A crystal with the wanted maximum zone-centre phonon frequency without LO shift among crystals of space group P6_3/mmc that contain aluminium

Question: which of 12 crystals of space group P6_3/mmc that contain aluminium has a maximum zone-centre phonon frequency without LO shift of 323.1 cm⁻¹, within 20.0 cm⁻¹? The maximum zone-centre phonon frequency without LO shift is calculated for one candidate at a time, with PBEsol in Quantum ESPRESSO 7.5.

Earlier calculations give the mean nearest-neighbour distance of each candidate:

| candidate | mean nearest-neighbour distance (Å) |
|---|---|
| AlW2N | 2.32 |
| LaAlO3 | 1.97 |
| AlInO3 | 1.94 |
| AlInS3 | 2.42 |
| AlInO2 | 2.01 |
| AlCuO2 | 1.87 |
| YAlO3 | 1.93 |
| Ti3Al | 2.80 |
| AlN | 1.91 |
| AlAgO2 | 1.96 |
| Ti4AlN3 | 2.16 |
| AlAuO2 | 1.97 |

For crystals of space group P6_3/mmc that contain aluminium, earlier results link a larger mean nearest-neighbour distance with a lower maximum zone-centre phonon frequency without LO shift in most cases. Candidates are picked with this in mind.

First candidate: AlAgO2, with a maximum zone-centre phonon frequency without LO shift of 782.1 cm⁻¹. The result is above target. Next comes Ti3Al, whose mean nearest-neighbour distance is larger at 2.80 Å, and it gives 322.0 cm⁻¹. Match found. The search ends with this crystal.